## In2AsP (P-4m2): setting the mean nearest-neighbour distance by way of the share of In replaced by Al

Here the task is to find which share of In replaced by Al gives In2AsP (P-4m2) a mean nearest-neighbour distance of 2.44 Å, within 0.01 Å, and PBE calculations in VASP 6.6.1 do the work. Now, runs can be done at 0, 25, 50, 75 and 100 %, but not at any other setting.

We start at 50 %, which gives 2.47 Å.

Too high, but one run alone doesn't show the direction, so we try 25 % next and get 2.50 Å.

The linear estimate from the last two runs is about 75 %. We take 75 %, as close as we can get, which gives 2.44 Å.

That is close enough, and with three runs made the search is finished.